We seek, among 8 sheets that contain selenium, a crystal whose electron affinity equals 4.8 eV to within 0.1 eV, calculating the electron affinity of each candidate in turn with GPAW using revPBE. All crystals were first relaxed at the r2SCAN level, and these structures were then used throughout.

As a starting point, the band gap of every candidate is available from earlier calculations, and these values are given in the following table.

| candidate | band gap (eV) |
|---|---|
| SnAsSe | 1.758 |
| In3TeSeS | 1.531 |
| Al3TeSeS | 1.858 |
| BiSbSe3 | 0.690 |
| Al4GaInTe3Se3 | 1.909 |
| Ga3TeSeS | 1.832 |
| GeAsSe | 1.954 |
| PbAsSe | 0.835 |

For sheets that contain selenium, earlier results show that the band gap and the electron affinity mostly move in opposite directions, with a larger band gap usually coinciding with a smaller electron affinity, and the search made use of this.

The search starts with In3TeSeS, for which the calculation gives 4.2 eV. As the result falls short of the target, the search turns to a crystal with a smaller band gap, namely PbAsSe (0.835 eV), and obtains 4.8 eV. This value matches the target of 4.8 eV within the tolerance, so this crystal is the one sought.